Here we search 9 crystals that contain arsenic for one whose band gap comes to 1.9 eV within 0.1 eV. Calculations with r2SCAN+D3(BJ) in VASP are run for one candidate at a time. For each candidate, the formation energy is known from previous calculations. These values are collected here.

\begin{tabular}{lrr}
\hline
candidate & structure & formation energy (eV/atom) \\
\hline
Al4SbAs3 & P-43m & -0.47 \\
CaSbAsO6 & P312 & -2.09 \\
AlGa2BAs4 & Pmm2 & 0.25 \\
Al3B5As8 & P3m1 & 0.18 \\
Ga2In2AsN3 & Pm & -0.05 \\
W4As4I3Br & Pm & 0.10 \\
Al4In3As3P4 & R3m & -0.50 \\
Mg2AsCl & P3m1 & -1.23 \\
Ga2In2AsP3 & Pm & -0.37 \\
\hline
\end{tabular}

For crystals that contain arsenic, earlier results show that the formation energy and the band gap mostly move in opposite directions, so that a higher formation energy goes with a smaller band gap. We used this trend to pick the next candidate.

The calculation for Al3B5As8, the first candidate, gives 0.0 eV. This is too low, so we next take a crystal with a lower formation energy: Mg2AsCl, whose formation energy is −1.23 eV/atom. It gives 1.9 eV. This crystal is therefore the one we set out to find, with 1.9 eV as the target, and no further candidates needed checking.